For Sc5In2N7 (C2/m), the biaxial strain in the (001) plane is sought at which the minimum direct gap comes to 1.29 eV, with a tolerance of 0.01 eV. The runs are r2SCAN calculations performed in VASP 6.6.1. The set of settings at which runs are possible is limited to -2.25, -1.5, -0.75 and 0 %.

At -1.5 %, the first calculation yields 1.23 eV. This is below the target. To establish which way the value changes, a second run is made at -2.25 %, with the result 1.19 eV.

As the previous step increased the distance from the target, the next run is made at -0.75 %, on the opposite side, with the result 1.26 eV. Linear estimation from the last two results places the target near -0.11 %. The closest setting available is 0 %, where the value is 1.29 eV. This value meets the target of 1.29 eV within the tolerance, and no further run is needed.